I tried to identify which of 13 crystals that contain magnesium has a formation energy matching -0.503 eV/atom within 0.090 eV/atom. For this I ran PBE calculations in VASP 6.6.1, one candidate at a time. The table below lists the mean nearest-neighbour distance of each candidate, taken from earlier calculations.

<table>
<tr><th>candidate</th><th>mean nearest-neighbour distance (Å)</th></tr>
<tr><td>Mg3Te2Se (P3m1)</td><td>2.70</td></tr>
<tr><td>MgHf2O5 (Cmcm)</td><td>2.02</td></tr>
<tr><td>MgCdF4 (Cmmm)</td><td>2.06</td></tr>
<tr><td>MgTi2MnO6 (R3)</td><td>1.93</td></tr>
<tr><td>Mg4TeSe2S (P3m1)</td><td>2.57</td></tr>
<tr><td>MgCd2Te3 (P3m1)</td><td>2.84</td></tr>
<tr><td>LiMg6AlO8 (P4/mmm)</td><td>2.02</td></tr>
<tr><td>MgZnCl4 (I4_1/amd)</td><td>2.74</td></tr>
<tr><td>Mg2Zn3Se5 (R3m)</td><td>2.51</td></tr>
<tr><td>Mg5Te2SeS2 (I-4m2)</td><td>2.60</td></tr>
<tr><td>Mg2Ge2Te3Se (P4/mmm)</td><td>2.87</td></tr>
<tr><td>MgCo6Ge6 (P6/mmm)</td><td>2.45</td></tr>
<tr><td>MgZn3Te4 (Cm)</td><td>2.69</td></tr>
</table>

Earlier results for crystals that contain magnesium show that those with a larger mean nearest-neighbour distance mostly have a higher formation energy. I used this to guide my choice. For Mg5Te2SeS2, the first candidate, I got a formation energy of -1.134 eV/atom. Since the result was below the target, I moved to a larger mean nearest-neighbour distance and tried MgCd2Te3 (2.84 Å), which gave -0.596 eV/atom. The value was too low. I therefore picked Mg2Ge2Te3Se, with a larger mean nearest-neighbour distance of 2.87 Å, and got -0.498 eV/atom. That meets the target of -0.503 eV/atom within the tolerance, so this is the crystal I wanted, found after three runs.